The search covers 11 crystals of space group P-3m1 and seeks an elastic constant C12 of 73 GPa, within 4 GPa, using PET-MAD-S 1.6 in UPET for one candidate after another.

Earlier calculations provide the mean nearest-neighbour distance of every candidate. The table shows these values.

| candidate | mean nearest-neighbour distance (Å) |
|---|---|
| AgAuPd2Sn2 | 2.77 |
| AlCu2Ag | 2.60 |
| TiMoN2 | 2.14 |
| AlCu2Pt | 2.58 |
| GeSn | 2.64 |
| YGe2Pb2 | 2.85 |
| AlIn2AsP2 | 2.67 |
| Ag3Bi2AsSe6 | 2.85 |
| W2MoO9 | 1.89 |
| Sn3SeS2 | 2.93 |
| Hf3TaNb2C6 | 2.26 |

Earlier results for crystals of space group P-3m1 show that those with a larger mean nearest-neighbour distance mostly have a lower elastic constant C12. This guides the choice of candidates. The first candidate is GeSn. Its elastic constant C12 is 33 GPa. Since the value lies below the target, the search picks Hf3TaNb2C6, whose mean nearest-neighbour distance of 2.26 Å is smaller. It gives 120 GPa. A straight line through the last two results reaches the target at a mean nearest-neighbour distance near 2.47 Å. Nearest among those left is AlCu2Pt (2.58 Å), with a result of 111 GPa. The value is too high, so AlCu2Ag, with a larger mean nearest-neighbour distance of 2.60 Å, comes next and gives 94 GPa. The search ends without a match. The results so far and the rule that guides the search place the wanted crystal at a mean nearest-neighbour distance between 2.60 Å and 2.64 Å, but no untried candidate falls in that range. The closest result belongs to AlCu2Ag, at 94 GPa.